Searching crystals that contain molybdenum for a given density of states near the Fermi level

Among 14 crystals that contain molybdenum, I looked for one with a density of states near the Fermi level of 0.345 states/eV per atom, within 0.040 states/eV per atom, calculating one at a time with BEEF-vdW in VASP. Each candidate's mean atomic mass was known in advance:

\begin{tabular}{lrr}
\hline
candidate & structure & mean atomic mass (u) \\
\hline
TaPt2Mo5 & P-4m2 & 131 \\
CuPtMo2 & Pmm2 & 113 \\
PtIrMo6 & Pm-3 & 120 \\
MoP2 & C2/m & 53 \\
TiPt2Mo5 & P-4m2 & 115 \\
HfMo3N4 & I4/mmm & 65 \\
TiAlWMo & P4mm & 89 \\
TiMo2Si6 & C222 & 45 \\
PtRhMo6 & Pm-3 & 109 \\
TaMoSi & P-62m & 102 \\
MoC & WC type & 54 \\
AgPtMo6 & Pm-3 & 110 \\
HfMoSi & P-62m & 101 \\
HfMo2C3 & P-3m1 & 68 \\
\hline
\end{tabular}

To choose, I relied on what earlier results show for crystals that contain molybdenum: where the mean atomic mass is higher, the density of states near the Fermi level is mostly higher too.

The first candidate was TaPt2Mo5, and its density of states near the Fermi level came out as 1.141 states/eV per atom.

That is too high, so the next candidate needed a lower mean atomic mass: HfMo2C3, with 68 u. It gave 0.539 states/eV per atom.

The last two results, joined by a straight line, point to a mean atomic mass of about 48 u. Among those left, TiMo2Si6 is closest with 45 u. Its result was 0.380 states/eV per atom.

Since this is within the tolerance, this crystal is the answer, found after three runs.